We search 9 crystals that contain iron for a crystal whose formation energy is −0.222 eV/atom to within 0.050 eV/atom. Each candidate is calculated separately with PBEsol, using GPAW 26.7.0.

The table below gives the mean nearest-neighbour distance for each candidate, taken from earlier calculations.

| candidate | mean nearest-neighbour distance (Å) |
|---|---|
| NbFeSb (half-Heusler) | 2.5491 |
| FeNiB (Fmmm) | 2.1120 |
| KFeF3 (cubic perovskite) | 2.2160 |
| Fe3Pd (Cmmm) | 2.5976 |
| KFeCl3 (Pnma) | 2.5492 |
| Fe2Ge (P6_3/mmc) | 2.3888 |
| FeW3 (Fm-3m) | 2.6678 |
| ScTaFe (Fmmm) | 2.5852 |
| FeRu2Si (Heusler) | 2.5315 |

For crystals that contain iron, earlier results suggest that the formation energy is mostly higher where the mean nearest-neighbour distance is larger. We use this as a guide. The first candidate is FeW3, and its formation energy comes out as 0.160 eV/atom. Since the result is above the target, the next candidate should have a smaller mean nearest-neighbour distance. We choose ScTaFe (2.5852 Å), which gives −0.109 eV/atom. A linear estimate from the last two results places the target near a mean nearest-neighbour distance of 2.5505 Å. The nearest remaining candidate is KFeCl3 (2.5492 Å), which yields −1.249 eV/atom. The outcome of this search is negative. Based on the results in hand and on the rule that steered the choice of candidates, we expected the right crystal to have a mean nearest-neighbour distance somewhere between 2.5492 Å and 2.5852 Å. The remaining candidates all lie outside that range, so no further run was set up. Of the crystals computed, ScTaFe gave the nearest value, −0.109 eV/atom.